**Crystals of three elements: search for a given formation energy**

The question was which of 11 crystals of three elements has a formation energy of -0.54 eV/atom, within 0.07 eV/atom. We calculated the formation energy for one candidate at a time with r2SCAN in the unnamed code.

Earlier calculations had given the mean nearest-neighbour distance for every candidate, as shown in the following table.

| candidate | structure | mean nearest-neighbour distance (Å) |
|---|---|---|
| HfTiN2 | P4/nmm | 2.1088 |
| Be3CoO4 | I-42m | 1.6940 |
| SrTiN2 | P-6m2 | 2.2769 |
| Ti2CN | R3m | 1.9970 |
| In3Sb2P | Imm2 | 2.6569 |
| LiAuSe | P6_3/mmc | 2.7272 |
| Ga3Sb2P | Imm2 | 2.4644 |
| InCu4Pd | F-43m | 2.5650 |
| NiRuGe2 | P2_1 | 2.4148 |
| La2InSi | Amm2 | 3.0090 |
| Ta4CN | P2_1/m | 2.1750 |

For crystals of three elements, earlier results indicated that the formation energy is mostly higher where the mean nearest-neighbour distance is larger. The choice was guided by this. We started with In3Sb2P, which gave -0.26 eV/atom. Since the result was too high, we chose InCu4Pd, with a smaller mean nearest-neighbour distance (2.5650 Å). Its result was -0.11 eV/atom. This went the wrong way for InCu4Pd, contrary to the rule of thumb. Clearly the mean nearest-neighbour distance did not account for everything, and the search continued. Since the result was too high, we chose NiRuGe2, with a smaller mean nearest-neighbour distance (2.4148 Å). Its result was -0.23 eV/atom. The last two results, on a straight line, pointed to a mean nearest-neighbour distance of about 2.0268 Å. Among those left, Ti2CN (1.9970 Å) was nearest. Its result was -1.05 eV/atom. Joining the last two results by a straight line gave a mean nearest-neighbour distance of about 2.2569 Å. We took SrTiN2, the nearest remaining candidate at 2.2769 Å, and got -0.52 eV/atom. It was within the tolerance, so this crystal was the one sought and the search stopped.